## Matching a target transverse speed of sound within a set of crystals that contain tantalum

12 crystals that contain tantalum are candidates. Goal: transverse speed of sound 5.24 km/s within 0.08 km/s. The transverse speed of sound of each is computed in turn with HSE06 in the unnamed plane-wave code.

For each candidate, the mean nearest-neighbour distance is already available from earlier calculations. Values are listed below.

\begin{tabular}{lrr}
\hline
candidate & structure & mean nearest-neighbour distance (Å) \\
\hline
ZrTa2SiC4 & P3m1 & 2.0101 \\
TaVB4 & Pmma & 1.9341 \\
TaW2Mo & Heusler & 2.7589 \\
ZrTaCo4Si4 & Cmmm & 2.3195 \\
La2TaN3O & Immm & 2.1401 \\
TaNbIn2O8 & P2 & 1.9530 \\
ZrTaC2 & R-3m & 2.2594 \\
Ta3Pt & Pm-3n & 2.6572 \\
Ta2IrW & Heusler & 2.7668 \\
Ta2Al3Rh & P6\_3/mmc & 2.6091 \\
Ti7TaC4 & R3m & 2.0862 \\
Ta3MoC4 & Pmmm & 2.2023 \\
\hline
\end{tabular}

The choice relies on earlier results for crystals that contain tantalum: where the mean nearest-neighbour distance is larger, the transverse speed of sound is mostly lower.

The first candidate is ZrTa2SiC4, with a transverse speed of sound of 2.75 km/s. The value is too low. TaVB4, with a smaller mean nearest-neighbour distance of 1.9341 Å, comes next and gives 5.19 km/s. This crystal matches the target of 5.24 km/s. The search ends after two runs.